## Mean nearest-neighbour distance across crystals that contain indium: search for a target value

We search 9 crystals that contain indium for a mean nearest-neighbour distance of 2.5626 Å, within 0.0100 Å, running r2SCAN in VASP 6.6.1 on a single candidate at each step. The table below lists the known mean atomic mass for every candidate.

| candidate | mean atomic mass (u) |
|---|---|
| GaIn2As3 (Imm2) | 87.4 |
| InB2As3 (P3m1) | 60.2 |
| Y2Sc5InN8 (Cmmm) | 39.3 |
| ScInAg2S4 (P2/m) | 63.0 |
| AlIn3SbP3 (Pmm2) | 73.3 |
| In3AgP2Te2 (P-4m2) | 96.2 |
| Ga2InAs3 (Cmc2_1) | 79.8 |
| TaInS2 (P-6m2) | 90.0 |
| Na5In3O4 (Pmm2) | 43.6 |

Earlier results for crystals that contain indium show that those with a higher mean atomic mass mostly have a larger mean nearest-neighbour distance. This guides the choice of the next candidate.

For the first candidate, ScInAg2S4, the calculation yields a mean nearest-neighbour distance of 2.4121 Å. The result lies below the target. We move to a higher mean atomic mass and take Ga2InAs3 (79.8 u), which yields 2.4840 Å. Since the value is too low, the next choice is TaInS2, with a higher mean atomic mass of 90.0 u. The calculation returns 2.5645 Å. That identifies the crystal in question, which ends the search after three runs.